This entry determines, by MACE-MPA-0 calculations in MACE 0.3.16, the biaxial strain in the (001) plane at which ZrSnPb2O6 (I4mm) attains a density of 8.15 g/cm³ within 0.01 g/cm³. The available settings are limited to -0.5, 0, +0.5 and +1 %. No other settings can be run.

At +0.5 % the result is 8.10 g/cm³. The value so far is too low. Since stretching a crystal usually lowers its density, I move to 0 %, which gives 8.14 g/cm³. This result lies close enough to 8.15 g/cm³, and the search ends after two runs.